# Search over biaxial strain in the (001) plane for a target strain normal to the plane of ZrHfO4 (Pmmn)

At which biaxial strain in the (001) plane does ZrHfO4 (Pmmn) reach a strain normal to the plane of 0.695 %, within 0.060 %? This is determined by calculations with r2SCAN in VASP. Calculations are available only at -1.5, -0.75, +0.75 and +1.5 %.

Run 1: +0.75 %, result -0.304 %.

Value so far: too low. Physically, a crystal that is stretched in a plane usually gets thinner across it. The search therefore moves to -1.5 %, with the result 0.702 %. This value meets the target within the tolerance, and the search is finished after two runs.